The search concerns GaCuSeS (Cc): which biaxial strain in the (001) plane gives a minimum direct gap of 0.315 eV, within 0.005 eV? It is carried out with PBE+D4 in CP2K. The geometries used here come from an earlier relaxation with PBE. Runs can be performed at the following settings only: -0.75, 0, +0.75 and +1.5 %.

At 0 %, the first result is 0.281 eV.

This lies below the target. For a second point, the run at +1.5 % gives 0.219 eV.

A straight line through the two latest results meets the target at about −0.82 %. The setting −0.75 % is taken as nearest and gives 0.314 eV.

This result lies within the tolerance, so no further runs are needed. Total: three runs.